The effective hole mass of crystals of three elements and the search for a wanted value

The target is an effective hole mass of 0.48 mₑ, with a tolerance of 0.08 mₑ, and the candidates are 9 crystals of three elements. Their effective hole mass is calculated one by one with SCAN in VASP 6.6.1. The crystal structures were not relaxed with the method used for the properties but, in a preceding step, with LDA.

The minimum direct gap of each candidate, known from earlier calculations, is listed in the table below.

```
candidate  structure  minimum direct gap (eV)
VSbO5           Amm2                      1.3
HfTiO4         I-4m2                      3.0
Al3BP4           R3m                      1.5
Hf3SnO8         P3m1                      4.5
TiSiO4          Cmmm                      1.6
Zr3TiSe8        Pmm2                      0.6
IrSbS         Pmn2_1                      1.1
Al3BAs4          R3m                      0.7
LaAgI4        Pmc2_1                      2.4
```

Earlier results for crystals of three elements indicate that a larger minimum direct gap mostly goes together with a larger effective hole mass. The choice of candidates was based on this.

The first calculation is made for TiSiO4 and gives 1.70 mₑ. Since the result lies above the target, the next candidate should have a smaller minimum direct gap. This is Zr3TiSe8, with 0.6 eV, and its calculation gives 0.53 mₑ. This crystal is therefore the one that was sought, found after two runs.